Selecting from crystals that contain tin by effective hole mass

Among 17 crystals that contain tin, we look for one whose effective hole mass equals 1.759 mₑ to within 0.090 mₑ. The effective hole mass is calculated with r2SCAN in the unnamed plane-wave code, one candidate after another. From earlier calculations we already know the minimum direct gap of each candidate, as listed in the following table.

| candidate | structure | minimum direct gap (eV) |
|---|---|---|
| SiGeSn2O8 | P1 | 3.26 |
| HfSiSn2O8 | Pm | 2.70 |
| Sn9Pb3O16 | C222 | 0.61 |
| Hf3SnO8 | Immm | 3.41 |
| RbKSn2O3 | R-3m | 1.41 |
| Hf2Sn3O10 | Cmmm | 3.17 |
| SiGeSn2O8 | I-4m2 | 2.52 |
| Ge2Sn3O10 | Cmmm | 1.82 |
| Sc2SnTe | I-42d | 0.60 |
| SiGeSn2O8 | Cmm2 | 2.34 |
| HfSnS4 | Imma | 0.76 |
| Si11Sn | R3 | 1.13 |
| HfCd2SnO6 | R3 | 2.60 |
| ZrSn2Pb3O9 | Pmm2 | 2.73 |
| NaSnP | P6_3mc | 1.56 |
| MgZn2Sn3O6 | P3m1 | 1.03 |
| Mg2GeSnS6 | R3 | 1.69 |

Since earlier results for crystals that contain tin mostly pair a larger minimum direct gap with a larger effective hole mass, we can use the minimum direct gap to steer the search among these candidates. Our first choice is Si11Sn, for which we obtain 0.247 mₑ. As the last result is too low, we pick Hf2Sn3O10, whose minimum direct gap of 3.17 eV is larger, and find 1.726 mₑ. The result lies close enough to the target of 1.759 mₑ, and this crystal is therefore the one sought.